### The ionisation energy of films with (001) faces and the choice of a candidate

Calculations with LAK in VASP 6.6.1, made for one candidate at a time, are to find which of 9 films with (001) faces has an ionisation energy of 4.779 eV, within 0.100 eV. The crystal structures had been relaxed beforehand with r2SCAN. From earlier calculations, the band gaps of the candidates are as follows.

| candidate | crystal structure | film | band gap (eV) |
|---|---|---|---|
| PbS(001) | rock salt | 8.9 Å | 1.5 |
| Al4GeO8(001) | C2/m | 15.1 Å | 2.9 |
| Na3SbS4(001) | I-43m | 17.8 Å | 2.8 |
| TiO2(001) | C2/m | 12.5 Å | 3.1 |
| SrSnTe2(001) | – | 13 Å, Sn at the surface | 0.9 |
| Li4HN(001) | I4_1/a | 4.9 Å | 1.1 |
| ZrGeO4(001) | I4_1/a | 10.5 Å | 4.7 |
| SrTe(001) | – | 13 Å, Sr at the surface | 2.4 |
| CaMoO4(001) | I4_1/a | 11.3 Å | 3.8 |

For films with (001) faces, previous results indicate that the ionisation energy is mostly higher where the band gap is larger. The search uses this to select candidates.

The first candidate is ZrGeO4(001), whose ionisation energy comes out as 7.888 eV.

The result is too high. The next candidate therefore has a smaller band gap: SrTe(001), at 2.4 eV, which gives 4.788 eV.

The value matches 4.779 eV within the tolerance, so this is the crystal sought.